Runs with r2SCAN in VASP are to find the strain along [110] under uniaxial stress at which the volume per atom of LiLaBi2 (P4/nmm) is 28.559 Å³, within 0.010 Å³. Runs are possible only at -1.5, -0.75, 0, +0.75 and +1.5 %.

Run 1, at 0 %, gives 28.705 Å³. Value too high. Because stretching a crystal usually gives it more volume, the search moves to −1.5 %. Result: 28.552 Å³.

This is within tolerance, and the search ends after two runs. For exactly 28.559 Å³, interpolation between runs gives about −1.431 %.